Finding the biaxial strain in the (001) plane that gives BaPtSi3 (I4mm) a chosen volume per atom

The aim here is a volume per atom of 18.6 Å³ for BaPtSi3 (I4mm), to within 0.1 Å³, by adjusting the biaxial strain in the (001) plane. Each trial is a calculation with PET-OMAD-S in UPET 0.3.1. It helps to keep in mind that the calculations cover just -4.5, -3, -1.5 and 0 %, and nothing beyond these settings.

The search opens at −4.5 %, with a result of 18.2 Å³. The value so far is too low. Since stretching a crystal usually gives it more volume, the next setting to try is −1.5 %, on the side this points to. It gives 18.9 Å³. If the result changed in a straight line, the target would lie at about −2.8 %. The run at −3 %, the nearest available setting, gives 18.6 Å³. The value now falls within the accepted range around the target, so the search is complete after three runs.